Target basal-plane Drude plasma energy within crystals that contain hafnium

Calculations with r2SCAN in the unnamed code, one candidate at a time, look for a basal-plane Drude plasma energy of 3.81 eV within 0.10 eV among 11 crystals that contain hafnium. The volume per atom of the candidates, from earlier calculations:

| candidate | structure | volume per atom (Å³) |
|---|---|---|
| HfTiNbN3 | I4mm | 10.77 |
| HfPdRuSi2 | I-4m2 | 15.29 |
| HfW2C3 | P-3m1 | 10.96 |
| HfMoN | P3m1 | 13.69 |
| HfTiCN | R3m | 10.97 |
| Hf2PC | P-3m1 | 15.16 |
| Hf2PC | R3m | 19.39 |
| Hf2S | P6_3/mmc | 19.38 |
| Hf2TaC2N | P-3m1 | 11.73 |
| Hf2WCN2 | P3m1 | 11.41 |
| Hf3C2N | I4/mmm | 12.20 |

In earlier results for crystals that contain hafnium, volumes per atom and basal-plane Drude plasma energies mostly move in opposite directions: a larger volume per atom usually means a lower basal-plane Drude plasma energy. This guides the choice.

1. Starting with Hf2WCN2: basal-plane Drude plasma energy 4.54 eV.
2. Above the target, so a larger volume per atom is tried next. Hf3C2N, at 12.20 Å³, gives 5.86 eV.
3. Against the rule of thumb, the result for Hf3C2N moved away from the target. Volume per atom alone does not decide it. Search continues. Since the value is above the target, a crystal with a larger volume per atom is chosen next. This is Hf2PC (P-3m1), at 15.16 Å³, and it gives 3.74 eV.

This crystal is the one looked for, and the search ends here.